# The density of CuSbS2 (Pnma) and the biaxial strain in the (100) plane needed to reach a given value

For CuSbS2 (Pnma), we look for the biaxial strain in the (100) plane that brings the density to 5.34 g/cm³, allowing a deviation of 0.02 g/cm³, and we do so by running PBEsol calculations in the unnamed plane-wave code. We should keep in mind that runs are possible only at -2.4, -1.2, 0, +1.2 and +2.4 %.

Starting at +2.4 %, we obtain 5.00 g/cm³. To correct a value that is too low, we use the fact that stretching a crystal usually lowers its density. It points to +1.2 % as the next setting, for which we find 5.09 g/cm³. The straight line through the two most recent runs crosses the target at about −2.1 %. Taking the closest available setting, −2.4 %, we find 5.35 g/cm³. That falls within the tolerance, so no further runs are needed, and the search is complete after three runs.